# Crystals of space group F222: screening by formation energy

Calculations with LDA in SIESTA 5.4.2 are used to identify, among 11 crystals of space group F222, a crystal with a formation energy of -0.488 eV/atom, within 0.020 eV/atom. Candidates are taken one at a time.

Known values of the mean atomic mass for all candidates are given in the table.

```
candidate   mean atomic mass (u)
HfVAl2Sb2                   87.8
TiNbSi4                     42.2
HfWSi4                      79.1
TiMoSi4                     42.7
ZrWSi4                      64.6
TiTaSi4                     56.9
ScTaIn2As2                 100.9
SnPb                       163.0
TiWSi4                      57.3
VWSi4                       57.9
ScTaCd2As2                 100.1
```

Among crystals of space group F222, earlier calculations indicate that those with a higher mean atomic mass generally also have a higher formation energy, and the selection was made on this basis.

The first candidate is ScTaCd2As2, with a calculated formation energy of -0.147 eV/atom. This result is too high, so a crystal with a lower mean atomic mass is taken next: TiTaSi4, with 56.9 u. It gives -0.645 eV/atom. By a straight line through the last two points, the target corresponds to a mean atomic mass of about 70.5 u. ZrWSi4, with 64.6 u, is the closest of the remaining crystals and gives -0.494 eV/atom. This crystal is therefore the one sought.